Question: what biaxial strain in the (001) plane gives TiVCo2Si2 (Pmn2_1) a density of 5.917 g/cm³, within 0.010 g/cm³? The runs below use PBE as implemented in the unnamed plane-wave code. The settings I can compute are limited to -1.5, -0.75, 0, +0.75 and +1.5 %.

Starting at -1.5 %, I get 6.141 g/cm³. My current result is too high, and stretching a crystal usually lowers its density. I therefore chose 0 % and obtained 6.030 g/cm³. From a straight line through the last two points, the target lies at roughly +1.53 %. I use +1.5 % and get 5.920 g/cm³. This result lies within the tolerance of the target, and I stop after three runs.